# Finding the pressure that gives NbAl4Mo (P2) a wanted lattice parameter c

Question: at what pressure is the lattice parameter c of NbAl4Mo (P2) equal to 8.47 Å, within 0.01 Å? Method: PBE calculations with the unnamed plane-wave code. Keep in mind that runs can be done at 0, 2.5, 5, 7.5 and 10 GPa and nowhere in between.

The first run, at 5 GPa, gives 8.42 Å.
Because pressure usually shortens the lattice parameters, a value that is too low points to 0 GPa. That run gives 8.54 Å.
From the last two runs, a linear estimate puts the target at about 2.9 GPa. At 2.5 GPa, the nearest available setting, the result is 8.47 Å.
The result is within the tolerance, so no more runs are needed. The search took three runs.